The aim here is to find the biaxial strain in the (001) plane at which TaNb3VN5 (Cm) has a density of 9.31 g/cm³, within 0.03 g/cm³, using PBEsol calculations in VASP 6.6.1. Runs are possible at -2, -1, 0, +1 and +2 % and at no other setting.

The first run, at 0 %, gives 9.42 g/cm³. At this point the result is too high. It is known that stretching a crystal usually lowers its density, so the search moves to +1 %, obtaining 9.29 g/cm³. That is within the tolerance of the target value, and no further runs are needed.